Let us find, among 12 crystals of space group P-4m2, one whose maximum zone-centre phonon frequency without LO shift is 647 cm⁻¹ within 20 cm⁻¹. We calculate the candidates one by one with PBEsol in VASP. From earlier calculations we already know the bulk modulus of every candidate:

```
candidate	bulk modulus (GPa)
GaBSb2	71.94
Al3CuP2Te2	71.79
TaNbC2	228.24
In4Sb3N	53.58
Ti2Pt2SiGe	174.23
Zn4Se3S	68.64
TlCuTe2	45.68
ZrTiPd2Sn2	132.25
In3AgP2Te2	54.30
Ga3InAs4	63.37
ZrHfO4	198.76
Zn3HgSe4	61.87
```

Among crystals of space group P-4m2, a higher bulk modulus has mostly gone with a higher maximum zone-centre phonon frequency without LO shift in earlier results, which tells us where to look. We start with ZrTiPd2Sn2, which gives 227 cm⁻¹. Being below the target, the result points to a higher bulk modulus. For TaNbC2 (bulk modulus 228.24 GPa), the calculation gave 720 cm⁻¹. A straight line through the last two results puts the target at a bulk modulus of about 214.03 GPa. Of the remaining candidates, ZrHfO4 comes nearest (198.76 GPa), and it gives 656 cm⁻¹. This crystal meets the target, and we have found it after three runs.